Among 9 crystals of space group Amm2, a crystal with a density of 8.358 g/cm³, within 0.200 g/cm³, is sought. Candidates are calculated one after the other with PBE in VASP.

For all candidates, the mean atomic mass is known in advance. The values are given in the following table.

```
candidate	mean atomic mass (u)
Ba2TiRuO6	52.0
ZrTi3Si8	38.3
MnFeNi2PdPt3	115.0
ZrHfPb2O6	78.0
K6SbPTe8	88.0
BaSrCu2O4	52.0
Sc2InB3N6	26.8
Ag8SbAs3	100.8
Cd3NiS4	65.5
```

In choosing candidates, use is made of earlier results for crystals of space group Amm2, in which a higher density was mostly found where the mean atomic mass was higher.

A first calculation was made for K6SbPTe8, giving 3.669 g/cm³.

Since the result was too low, MnFeNi2PdPt3 was chosen next for its higher mean atomic mass of 115.0 u. A value of 13.797 g/cm³ was obtained.

The linear estimate based on the last two results is a mean atomic mass of about 100.5 u. Since Ag8SbAs3, with 100.8 u, comes nearest among the remaining candidates, it was chosen, and 8.461 g/cm³ was found.

This is the crystal that was looked for, and no further candidates are examined. In total, three runs were required.